# Finding a crystal with a chosen transverse speed of sound among crystals of space group R3 that contain oxygen

Among 11 crystals of space group R3 that contain oxygen, I looked for one with a transverse speed of sound of 2.38 km/s, within 0.07 km/s. I calculated the transverse speed of sound with r2SCAN in the unnamed plane-wave code, one candidate at a time.

For all candidates the mean atomic mass was known beforehand, as listed here.

| candidate | mean atomic mass (u) |
|---|---|
| ScFeBi2O6 | 61.5 |
| TaNbAg2O6 | 58.6 |
| YSc2InO6 | 39.0 |
| HfZn2SiO6 | 43.3 |
| HfTiNi2O6 | 44.0 |
| LuSc2AlO6 | 38.8 |
| YAlGaInO6 | 39.6 |
| LiTaNbAgO6 | 48.5 |
| ScAlGaInO6 | 35.2 |
| GdGa3O6 | 46.2 |
| LuAl3O6 | 35.2 |

In my earlier results for crystals of space group R3 that contain oxygen, those with a higher mean atomic mass mostly have a lower transverse speed of sound. I used this to guide the choice, but only within crystals of space group R3 that contain oxygen. The first candidate was HfTiNi2O6. Its transverse speed of sound came out as 3.44 km/s. Since the result was too high, the next candidate needed a higher mean atomic mass. I chose TaNbAg2O6, with 58.6 u, and got 2.35 km/s. The value is close enough to 2.38 km/s, so this crystal is the one I wanted, found after two runs.